The goal is a band gap of 6.23 eV, within 0.10 eV, among 11 crystals that contain tantalum. Each candidate is calculated in turn, using HSE06 in VASP. Prior to these calculations, each structure was relaxed using PBEsol.

Known values of mean atomic mass for all candidates:

| candidate | structure | mean atomic mass (u) |
|---|---|---|
| Ba2LaTaO6 | Pmm2 | 69.05 |
| KLi4TaO5 | P-1 | 29.80 |
| TaCu3Se2S2 | Cmm2 | 74.21 |
| Lu2TaNbO8 | P2 | 62.65 |
| ScTaPb2O6 | I4/m | 73.63 |
| K2TaNbO6 | Fm-3m | 44.80 |
| Lu2TaNbSi4O16 | P-4m2 | 41.34 |
| LiTaO3 | Cmcm | 47.18 |
| Ba2TaRuO6 | P4/mmm | 65.27 |
| YTaO4 | P2/c | 55.64 |
| Sr2TaGaO6 | Fm-3m | 52.19 |

Earlier results for crystals that contain tantalum show that those with a higher mean atomic mass mostly have a smaller band gap. This guides the choice of candidates. First up is ScTaPb2O6: 3.38 eV. With the result too low, we turn to Sr2TaGaO6, which has a lower mean atomic mass (52.19 u). Result: 5.54 eV. The linear estimate from the last two results is a mean atomic mass of about 45.34 u. K2TaNbO6, with 44.80 u, is nearest among those left and gives 3.10 eV. Contrary to the rule of thumb, K2TaNbO6 moved further from the target. Mean atomic mass alone does not decide the outcome, and we carry on. With the result too low, we turn to KLi4TaO5, which has a lower mean atomic mass (29.80 u). Result: 6.22 eV. Here the search ends, since this is the crystal that was looked for.